Calculations with r2SCAN+D3(BJ)-ATM in the unnamed code are used to find the strain along [100] under uniaxial stress that brings the volume per atom of GaCuSe2 (I-42d) to 21.644 Å³, within 0.009 Å³. Calculations are available only at the following settings: -1.6, -0.8, 0, +0.8 and +1.6 %.

At 0 %, the first run yields 21.549 Å³. Because stretching a crystal usually gives it more volume and the value so far is too low, +1.6 % is the setting to try next. It gives 21.639 Å³. The target of 21.644 Å³ is thus met within the tolerance, and the search stops here.